Finding the biaxial strain in the (001) plane that gives Si3Ge3N8 (Pm) the wanted band gap

Which biaxial strain in the (001) plane gives Si3Ge3N8 (Pm) a band gap of 3.40 eV, within 0.01 eV? Calculations with PBEsol+D3(BJ) in VASP settle this. The crystal structures used here are relaxed beforehand with PBEsol. The workflow accepts only -2.25, -1.5, -0.75 and 0 % as settings, so the answer has to come from this list.

We begin with 0 %, which gives 3.27 eV. Our first run sits at an extreme setting, and its value comes out too low. Only settings on one side remain, so we try −0.75 % next, which gives 3.35 eV. The linear estimate from the last two runs points to about −1.22 %, so we run the nearest setting, −1.5 %, and get 3.40 eV. That is close enough to the target of 3.40 eV, and the search ends.